# A crystal with a set mean nearest-neighbour distance among crystals that contain indium

Goal: among 13 crystals that contain indium, one with a mean nearest-neighbour distance of 2.125 Å, within 0.040 Å. Candidates run one by one with r2SCAN in VASP 6.6.1.

The candidates, with mean atomic mass as already known:

```json
[
  {"candidate": "InCuGeSe4", "structure": "I-4", "mean atomic mass (u)": 81.0},
  {"candidate": "InAsO3", "structure": "R3m", "mean atomic mass (u)": 47.5},
  {"candidate": "Y3InN", "structure": "Pm-3m", "mean atomic mass (u)": 79.1},
  {"candidate": "Sc2GaInCd2C4", "structure": "I-42m", "mean atomic mass (u)": 54.7},
  {"candidate": "GaIn2Te2Se", "structure": "Immm", "mean atomic mass (u)": 105.6},
  {"candidate": "In2Ag9Au", "structure": "Cmmm", "mean atomic mass (u)": 116.5},
  {"candidate": "AlIn2BN4", "structure": "Pm", "mean atomic mass (u)": 40.4},
  {"candidate": "KInAg2F6", "structure": "Fm-3m", "mean atomic mass (u)": 48.4},
  {"candidate": "InNi", "structure": "CsCl type", "mean atomic mass (u)": 86.8},
  {"candidate": "Sc6Al3GaIn2N12", "structure": "P-1", "mean atomic mass (u)": 34.1},
  {"candidate": "InCu3Au3Sn5", "structure": "P3m1", "mean atomic mass (u)": 124.2},
  {"candidate": "GaIn5N6", "structure": "P3m1", "mean atomic mass (u)": 60.7},
  {"candidate": "Al3GaIn2As3N3", "structure": "Cm", "mean atomic mass (u)": 53.9}
]
```

For crystals that contain indium, earlier results link a higher mean atomic mass mostly to a larger mean nearest-neighbour distance, which guides the next choice.

1. Beginning with InAsO3, the result is 1.863 Å.
2. That is too low, so the next candidate has a higher mean atomic mass: Y3InN, with 79.1 u. It gives 2.604 Å.
3. By a straight line through the last two points, the target lies near 58.7 u in mean atomic mass. GaIn5N6 (60.7 u) is nearest and gives 2.105 Å.

Done: GaIn5N6 gives 2.105 Å, in three runs.